## Which biaxial strain in the (0001) plane gives CdCl2 (R-3m) the wanted strain normal to the plane

At which biaxial strain in the (0001) plane does the strain normal to the plane of CdCl2 (R-3m) reach 1.306 %, within 0.100 %? We answer this with PET-OMat-S+D3(BJ) calculations in UPET. For this question, the workflow performs runs at -1.5, -0.75, +0.75 and +1.5 % and at no intermediate setting.

The search begins at +1.5 %, with a result of -1.369 %. The value so far is too low. Since a crystal that is stretched in a plane usually gets thinner across it, the search moves to -0.75 %, which gives 0.667 %. A straight line through the last two runs reaches the target at about -1.46 %. The nearest available setting is -1.5 %, which gives 1.292 %. The target of 1.306 % is met within the tolerance, so no further run is needed.

The table below lists all runs described above in the order in which they were made.

```
strain (%)  normal strain (%)
1.5                    -1.369
-0.75                   0.667
-1.5                    1.292
```